We seek the biaxial strain in the (0001) plane for which the calculated mean nearest-neighbour distance of AlGa2N3 (P3m1) equals 1.9310 Å within 0.0008 Å. All runs use MACE-MPA-0 in MACE 0.3.16. Calculations are available only at the following settings: -1.5, -1, -0.5 and 0 %.

Starting at 0 %, the calculation gives 1.9363 Å. Result so far: too high. Physical basis for the next step: stretching a crystal usually moves its atoms apart. Next setting: −1 %, giving 1.9264 Å. The last two results, joined by a straight line, meet the target at about −0.54 %. At −0.5 %, the available setting closest to this, the result is 1.9315 Å. The result lies within the tolerance of the target value, and the search stops after three runs.

The following table gives the runs in the sequence in which they were carried out.

| strain (%) | mean nearest-neighbour distance (Å) |
|---|---|
| 0 | 1.9363 |
| −1 | 1.9264 |
| −0.5 | 1.9315 |